## Search of crystals that contain cadmium for a target band gap

Among 10 crystals that contain cadmium, one with a band gap of 0.9 eV, within 0.1 eV, is sought. Calculations use HSE06@PBE in GPAW, one candidate per run. Before these calculations, all structures had been relaxed with PBE.

Each candidate's mean atomic mass is available in advance, as listed:

```
candidate	structure	mean atomic mass (u)
MgZnCdHgTe4	I-4	114.14
ZnCd3S4	Amm2	66.36
Cs2CdPbBr5Cl	P4/mmm	102.04
Mg3Cd3TeS5	P31m	58.17
Mg3Zn4CdSe8	P3m1	67.41
HfCdO3	R32	67.78
Cd10Te8SeS	Cm	112.80
Mg4CdO5	Cm	28.96
ZnCdHgTe3	Cm	126.86
CdPbS2	Cm	95.93
```

For crystals that contain cadmium, earlier results show that those with a higher mean atomic mass mostly have a smaller band gap. The next candidate is chosen on this basis.

MgZnCdHgTe4 is calculated first. Its band gap is 1.4 eV.

To bring the value down, a crystal with a higher mean atomic mass is taken: ZnCdHgTe3, at 126.86 u. Its result is 0.9 eV.

This crystal satisfies the requirement, so no further candidates are checked. Total: two runs.